### Looking through germanium-doped crystals to match a required substitution energy

The question was which of 11 germanium-doped crystals would reach a substitution energy of 1.6 eV, to within 0.2 eV. To answer it, the substitution energy was calculated for one candidate after another with r2SCAN+SOC, using the unnamed plane-wave code.

For each candidate, the change in volume per atom was known from earlier calculations. The values were as follows.

| candidate | crystal structure | defect | change in volume (%) |
|---|---|---|---|
| YC2 | I4/mmm | Ge-doped, cell of 24 atoms | 3.407 |
| NbN | WC type | Ge-doped, cell of 36 atoms | 0.191 |
| Nb2GaC | P6_3/mmc | Ge-doped, cell of 32 atoms | −0.098 |
| AlCo2Si2 | P-3m1 | Ge-doped, cell of 45 atoms | 0.086 |
| Cu2HgSiTe4 | I-42m | Ge-doped, cell of 40 atoms | 0.483 |
| Nb3Si | Pm-3n | Ge-doped, cell of 32 atoms | 0.390 |
| Zn2Si2As3P | C2 | Ge-doped, cell of 32 atoms | 0.951 |
| AlCo | CsCl type | Ge-doped, cell of 32 atoms | 0.129 |
| AlInO3 | R3c | Ge-doped, cell of 40 atoms | 1.121 |
| BeAg2SiS4 | I-4 | Ge-doped, cell of 40 atoms | 0.677 |
| TiAlCu2 | Heusler | Ge-doped, cell of 32 atoms | −0.009 |

Since earlier results for germanium-doped crystals mostly paired a larger change in volume per atom with a higher substitution energy, this was used to decide which candidate to try. For the first candidate, Ge-doped BeAg2SiS4, the substitution energy was 1.0 eV. The value was too low. The next candidate therefore had a larger change in volume per atom: Ge-doped Zn2Si2As3P, with 0.951 %, which gave 1.7 eV. This identified the crystal that had been sought, so no more candidates were checked.